For ZrTiPb2O6 (P4mm), where does the minimum direct gap hit 2.25 eV, to within 0.03 eV, as we vary the biaxial strain in the (001) plane? We find out with PBEsol in the unnamed code. Keep in mind, though, that runs are possible at -3, -2, -1 and 0 % and nowhere in between.

Beginning at 0 %, the result is 2.08 eV. An extreme setting was tried first, and its value is too low. The search therefore moves to the remaining side, starting with -2 %, which yields 2.43 eV.

A straight line through the last two runs reaches the target at about -1.0 %. The nearest setting we can use is -1 %, and it gives 2.23 eV. That is close enough, and with three runs made the search is finished.

To keep track of everything, the table below collects every run described above, in the order it was made.

```json
[
  {"strain (%)": 0, "minimum direct gap (eV)": 2.08},
  {"strain (%)": -2, "minimum direct gap (eV)": 2.43},
  {"strain (%)": -1, "minimum direct gap (eV)": 2.23}
]
```